**PbTe (rock salt): pressure required for a given volume per atom**

The pressure at which the volume per atom of PbTe (rock salt) equals 31.545 Å³, to within 0.090 Å³, is found by calculations in VASP with PBEsol. The calculations are restricted to the settings 0, 1, 2 and 3 GPa.

First run: 0 GPa, result 33.423 Å³. The value so far is too high. Since pressure lowers the volume per atom, the next run uses 1 GPa. It gives 32.720 Å³. A line through the last two points meets the target at about 2.7 GPa. The run at 3 GPa, the nearest setting, yields 31.527 Å³. The deviation from the target 31.545 Å³ is within the tolerance. The search ends here.